The task is to find a crystal with a Debye temperature of 434.82 K, within 9.00 K. There are 9 crystals of four elements to choose from. We calculate them one by one with SevenNet-l3i5 in SevenNet 0.13.0.

The mean atomic mass is already known for every candidate. The table lists it.

```
candidate,mean atomic mass (u)
Co2Ni2Cu3Pd (Pmm2),66.54
Ga6InSb5P2 (R3m),85.99
Sc2TaNbO8 (C2),40.98
MnFeCo2P2 (Pmn2_1),48.43
Al8Ni5Cu2Ir (Cmmm),51.79
CoNi2WSi8 (P2/m),48.74
Mg2ZnCdSe4 (C2/m),67.79
MnFeNi9Pt (Amm2),69.51
YScAl2O6 (R3),28.38
```

We choose the next candidate with a rule from earlier results. For crystals of four elements, the Debye temperature is mostly lower when the mean atomic mass is higher. The first candidate is Al8Ni5Cu2Ir. Its Debye temperature comes out as 312.63 K. Too low. We need a lower mean atomic mass, so we take Sc2TaNbO8 (40.98 u). It gives 434.52 K. This is the crystal we want. It took two runs to find it.